The pressure at which Ni3Cu3Sn2 (R-3m) reaches a target density

Which pressure yields a density of 9.27 g/cm³ (within 0.03 g/cm³) for Ni3Cu3Sn2 (R-3m)? We answer with PBE calculations in the unnamed plane-wave code. Runs are possible at 0, 2.5, 5, 7.5 and 10 GPa, and at no other setting.

The first run, at 0 GPa, gives 9.13 g/cm³. The current result is too low. We use the fact that pressure raises the density and choose 2.5 GPa as the next setting. This run gives 9.29 g/cm³. The result meets the target 9.27 g/cm³ within the tolerance, and we stop here after two runs.